I need the volume per atom at which SnTe (rock salt) has a band gap of 0.15 eV, with a tolerance of 0.01 eV. To find it I ran PBE+D4 calculations in VASP at several settings. For this check, calculations are possible at 30.698, 31.324, 31.45, 31.95 and 32.577 Å³ only, and I cannot add intermediate settings.

Starting point: 32.577 Å³, with a result of 0.02 eV. I began at one end of the available settings. The value was too low, so the only settings left to try were on one side, and I continued with 31.95 Å³. It gave 0.03 eV. Since the change went the right way but fell short, the next setting is 31.45 Å³, further along. Result: 0.08 eV. A straight line through the last two runs reaches the target at about 30.75 Å³. The nearest available setting is 30.698 Å³, which gives 0.15 eV. The result is within tolerance of the target, so no further runs are needed. Total: four runs.

Below is a summary of each run mentioned so far, kept in the order they were made.

| volume per atom (Å³) | band gap (eV) |
|---|---|
| 32.577 | 0.02 |
| 31.95 | 0.03 |
| 31.45 | 0.08 |
| 30.698 | 0.15 |